**Screen of films with (110) faces that contain tellurium by electron affinity**

For 8 films with (110) faces that contain tellurium, the question is which one has an electron affinity of 3.98 eV, give or take 0.07 eV. The electron affinity of each candidate is calculated in turn with PBE in GPAW 26.7.0. Each candidate's mean nearest-neighbour distance comes from earlier calculations and is shown in the following table.

| candidate | crystal structure | film | mean nearest-neighbour distance (Å) |
|---|---|---|---|
| BaTe(110) | rock salt | 7.5 Å | 3.4785 |
| HfSiTe4(110) | Cmc2_1 | 11.4 Å | 2.6875 |
| HgTe(110) | zinc blende | 7.0 Å | 2.8241 |
| LiGaTe2(110) | I-42d | 4.5 Å | 2.5783 |
| LiInTe2(110) | I-42d | 4.6 Å | 2.8302 |
| SrTe(110) | rock salt | 4.8 Å | 3.1762 |
| Li2Te(110) | antifluorite | 11.5 Å | 2.7713 |
| Ba2Te3(110) | I4_1md | 7.0 Å | 3.1579 |

For films with (110) faces that contain tellurium, earlier results suggest that the electron affinity is mostly smaller where the mean nearest-neighbour distance is larger. Candidates are chosen with this in mind.

A first calculation for SrTe(110) yields an electron affinity of 2.41 eV.

Too low. The search turns to HfSiTe4(110), whose mean nearest-neighbour distance of 2.6875 Å is smaller, and finds 4.18 eV.

A linear estimate from the last two results gives a mean nearest-neighbour distance of about 2.7427 Å. With 2.7713 Å, Li2Te(110) is the closest of the remaining crystals, and it yields 2.46 eV.

Search result: no match. Based on the results so far and the rule that guided the search, the wanted crystal should have a mean nearest-neighbour distance between 2.6875 Å and 2.7713 Å, but none of the untried candidates falls in that range. The closest value came from HfSiTe4(110), at 4.18 eV.